The target is an in-plane stress of 0.4 GPa for CoNiPtSi3 (Pmm2), with a tolerance of 0.1 GPa. The biaxial strain in the (100) plane is varied, and each setting is calculated with r2SCAN in VASP 6.6.1. Only the values -1, -0.5, +0.5 and +1 % can be sampled in the calculations.

At −0.5 %, the first run gives −0.4 GPa. The value is too low at this point. We moved to +1 %, since more stretching needs more tensile stress. The new value is 0.7 GPa.

A straight line through the last two runs reaches the target at about +0.59 %. The nearest available setting is +0.5 %, which gives 0.4 GPa. This is within the tolerance of the target. The search ends here.

The runs are collected in the table that follows, in the order they were carried out.

| strain (%) | in-plane stress (GPa) |
|---|---|
| −0.5 | −0.4 |
| 1 | 0.7 |
| 0.5 | 0.4 |